# Maximum zone-centre phonon frequency without LO shift screening of crystals of space group C2/m

Goal: pick, from 9 crystals of space group C2/m, a crystal with a maximum zone-centre phonon frequency without LO shift of 202 cm⁻¹ within 20 cm⁻¹. The maximum zone-centre phonon frequency without LO shift comes from PET-MAD-S 1.6 runs in UPET 0.3.1, one candidate at a time.

Earlier calculations supply the bulk modulus for every candidate. The table collects these values.

| candidate | bulk modulus (GPa) |
|---|---|
| Cd8Se5S3 | 70.3 |
| ZrWSi4 | 142.1 |
| Sn5PbTe6 | 37.9 |
| Hf6C5 | 182.8 |
| Cd3Os4Si3 | 179.4 |
| TaW3Si8 | 188.2 |
| Na2In2S3 | 32.7 |
| Hf2TiNbC4 | 241.7 |
| Sr4VAlO8 | 130.0 |

For crystals of space group C2/m, earlier results link a higher bulk modulus to a higher maximum zone-centre phonon frequency without LO shift in most cases, and the search follows this trend.

Starting with Sr4VAlO8, we obtain 715 cm⁻¹.

Too high. The next choice is Sn5PbTe6, with a lower bulk modulus of 37.9 GPa, and it returns 111 cm⁻¹.

Fitting a straight line to the last two points gives a bulk modulus of roughly 51.8 GPa. Of the remaining crystals, Cd8Se5S3 comes closest at 70.3 GPa. It yields 230 cm⁻¹.

The search ends without a match. The results so far and the search rule put the wanted crystal at a bulk modulus between 37.9 GPa and 70.3 GPa, but no untried candidate falls in that range. The closest result belongs to Cd8Se5S3, at 230 cm⁻¹.